### Target band gap search in crystals of three elements

Using VASP with TASK, candidates from 17 crystals of three elements are calculated one by one until one has a band gap of 2.9 eV within 0.3 eV. All crystal structures had been relaxed with r2SCAN before these calculations.

For guidance, the known mean atomic mass of each candidate appears in the following table.

```
candidate                  mean atomic mass (u)
GaB2As3 (P3m1)                            52.68
BeCd2Se3 (Cc)                             78.46
Hf3NbO8 (Cmmm)                            63.03
B5SbAs4 (R3m)                             47.55
TiGaN2 (P4/mmm)                           36.40
Cd4Bi2O (I4/mmm)                         126.23
ZnSiP2 (I-42d)                            38.85
PbTiO3 (cubic perovskite)                 60.61
AlGa2As3 (P3m1)                           65.20
Ca2TaN3 (C2/m)                            50.52
AlAgO2 (R-3m)                             41.71
PbSeS (P4/mbm)                           106.08
Mn3CrGa2 (Amm2)                           59.38
Al3GaO6 (R3)                              24.67
AlGa3O6 (R3)                              33.21
LiAlO2 (R-3m)                             16.48
RbIrS2 (R-3m)                             85.45
```

The choice is guided by earlier results for crystals of three elements: where the mean atomic mass is higher, the band gap is mostly smaller.

With LiAlO2 as the starting point, the result is 9.3 eV. Above target, so the search moves to a higher mean atomic mass: BeCd2Se3 at 78.46 u gives 2.7 eV. That matches the target of 2.9 eV, so this is the crystal the search was looking for. Total: two runs.